**How to set the thickness of a film with (010) faces so that Ga (Cmce) reaches a chosen surface energy**

To find the thickness of a film with (010) faces that brings the surface energy of Ga (Cmce) to 0.71 J/m² (within 0.02 J/m²), I ran a series of PBEsol calculations with GPAW. For this one, runs can be done at 3.8, 7.6, 11.5 and 15.3 Å and nowhere in between.

Starting at 7.6 Å, the run gives 0.93 J/m². Too high, but a single run doesn't show the trend. A second run at 11.5 Å gives 1.01 J/m². That step went the wrong way, so the next run is on the other side, at 3.8 Å. It gives 0.72 J/m². The result is within the tolerance around the target, which ends the search after three runs.